Of 8 crystals of space group R32, the one whose net spin moment per atom equals 0.412 μB to within 0.020 μB is to be identified. Calculations are done singly, with PBE using the unnamed code.

From previous calculations, the following values of the mean nearest-neighbour distance are known for the candidates.

```
candidate  mean nearest-neighbour distance (Å)
HfTi2PbO6                                2.037
Zr3Mn3Bi2                                2.786
SrHfTi2O6                                2.027
Sr3EuSi8                                 2.671
BaHfTi2O6                                2.040
LaTiAl2O6                                1.968
SrZrTi2O6                                2.037
TiAl2BiO6                                1.965
```

In earlier work on crystals of space group R32, crystals with a larger mean nearest-neighbour distance have mostly shown a larger net spin moment per atom. The next candidate is chosen with this in mind.

First, Sr3EuSi8 was calculated, giving 0.570 μB. The value lies above the target. The next calculation was for HfTi2PbO6, which has a smaller mean nearest-neighbour distance (2.037 Å), and the result was 0.163 μB. Too low. Following the rule of thumb, BaHfTi2O6 was chosen next for its larger mean nearest-neighbour distance of 2.040 Å, and it gave 0.169 μB. The search ends here without a match. On the results so far and the rule that guided the search, the wanted crystal should have a mean nearest-neighbour distance between 2.040 Å and 2.671 Å, yet none of the untried candidates falls in that range. The closest result was that of Sr3EuSi8, at 0.570 μB.